The target is a volume per atom of 13.02 Å³ for La2MgWO6 (R-3), with a tolerance of 0.02 Å³. The setting varied is the biaxial strain in the (11-20) plane. Each run uses PBE in VASP. Runs were possible only at the settings 0, +1.2, +2.4 and +3.6 %.

A first calculation at +3.6 % returns 13.16 Å³.
The result so far is too high. It is known that stretching a crystal usually gives it more volume. The next run therefore uses +2.4 %. It gives 13.03 Å³.
This value meets the target of 13.02 Å³ within the tolerance. The search is complete.